Among 9 crystals of space group P6_3/mmc that contain sulfur, which one has a density of 4.2 g/cm³, within 0.1 g/cm³? PBEsol calculations in the unnamed code are run for one candidate at a time. The mean atomic mass of each candidate is already known:

```
candidate	mean atomic mass (u)
AlAgS2	49.7
Zr2CS	56.6
Ti2CS	35.0
AlAuS2	72.0
Ta4MnS8	79.6
SrNiS3	48.5
AlCuS2	38.7
BaVS3	56.9
LiAlS2	24.5
```

Trend for crystals of space group P6_3/mmc that contain sulfur: higher mean atomic mass, mostly higher density. Used to guide the search. Run 1 is AlCuS2. Its density comes out as 3.5 g/cm³. This is too low. The next candidate is SrNiS3, whose mean atomic mass is higher, at 48.5 u. It gives 4.2 g/cm³. This is the crystal searched for. The search ends.